The aim is to find, among 11 crystals that contain manganese, a crystal whose Fermi velocity is 3.5 ×10⁵ m/s, to within 0.2 ×10⁵ m/s. Candidates are calculated one after the other using vdW-DF-cx in SIESTA 5.4.2. The mean nearest-neighbour distance of each candidate comes from earlier calculations and is collected in the following table.

```
candidate     structure  mean nearest-neighbour distance (Å)
MnCo          CsCl type                                 2.44
MnNiSb     half-Heusler                                 2.54
V2MnFe           P4/mmm                                 2.46
MnAu2            I4/mmm                                 2.73
Ta2VMn             P2/m                                 2.61
V2MnNi           P4/mmm                                 2.47
MnPtSb     half-Heusler                                 2.68
MnNiPdPt           Pmmm                                 2.65
MnNi          CsCl type                                 2.50
MnFeCoPd           Pmmm                                 2.55
Mn2CoNi            P2/m                                 2.40
```

For crystals that contain manganese, earlier results point to a simple pattern: the mean nearest-neighbour distance and the Fermi velocity tend to rise together. A larger mean nearest-neighbour distance mostly means a higher Fermi velocity, and the choice follows from that.

The first candidate is V2MnNi, and its Fermi velocity comes out as 2.3 ×10⁵ m/s.

That is too low, so the next candidate has a larger mean nearest-neighbour distance: MnNiSb, with 2.54 Å. It gives 8.0 ×10⁵ m/s.

Since the result is above the target, a crystal with a smaller mean nearest-neighbour distance comes next. MnNi, at 2.50 Å, gives 3.5 ×10⁵ m/s.

That is close enough to 3.5 ×10⁵ m/s, which makes this the crystal the search was after.